**The density of TiSi (Pnma) as a function of biaxial strain in the (100) plane**

The question here is which biaxial strain in the (100) plane gives TiSi (Pnma) a density of 4.231 g/cm³, within 0.008 g/cm³, and we settled it with SCAN calculations in VASP. Calculations are available only at -0.8, 0, +0.8 and +1.6 %, so the answer is limited to these settings.

Starting at 0 %, we obtain 4.296 g/cm³. Given that stretching a crystal usually lowers its density, a value that is too high points toward +1.6 %, and the run there gave 4.215 g/cm³. Between 0 % and +1.6 % the value passes the target, so +0.8 % is chosen next. The result is 4.253 g/cm³. None of the available settings gives a result within the tolerance of the target. The target, 4.231 g/cm³, sits between the results at the adjacent settings +0.8 % and +1.6 %. The closer one is +1.6 %, at 4.215 g/cm³, and linear interpolation places the target at roughly +1.26 %.

A complete list of these runs, in the order in which they were made, is given in the table that follows.

```
strain (%)  density (g/cm³)
0                     4.296
1.6                   4.215
0.8                   4.253
```